A crystal with a formation energy of −0.80 eV/atom, within 0.09 eV/atom, is sought among 11 crystals that contain lead. One candidate at a time is calculated with PBEsol in VASP.

We list the volume per atom of the candidates in the table below. The values are taken from earlier calculations.

| candidate | structure | volume per atom (Å³) |
|---|---|---|
| MgZnPbS3 | P3m1 | 19.4 |
| HfRuSnPbO6 | F-43m | 12.8 |
| Ge2SnPb2C | I-4m2 | 25.9 |
| Cd2PbS3 | Cmmm | 24.4 |
| SrSn2PbO6 | Fm-3m | 13.5 |
| Ti2SnPbO6 | I4mm | 12.9 |
| YCu2Pb | Heusler | 18.4 |
| Hg2Pb3Te5 | C2/m | 30.8 |
| MgPbSeS | P3m1 | 30.1 |
| Al2PbO4 | Ama2 | 14.2 |
| Be3PbSe2S2 | R3m | 18.9 |

For crystals that contain lead, earlier results link the volume per atom to the formation energy. Those with a larger volume per atom mostly have a higher formation energy. The search makes use of this trend.

For Hg2Pb3Te5, the first candidate, the formation energy is −0.21 eV/atom. This result is too high, so the next candidate should have a smaller volume per atom. It is Ge2SnPb2C, with a volume per atom of 25.9 Å³, and gives 0.71 eV/atom. The result for Ge2SnPb2C moved away from the target, against the rule of thumb. The volume per atom is therefore not all that counts. Since the value is too high, Al2PbO4 is taken next for its smaller volume per atom of 14.2 Å³. The result is −2.54 eV/atom. A linear estimate from the last two results places the target near a volume per atom of 20.5 Å³. The closest remaining candidate is MgZnPbS3, at 19.4 Å³, which gives −0.81 eV/atom. The crystal therefore meets the target. No further candidates were examined.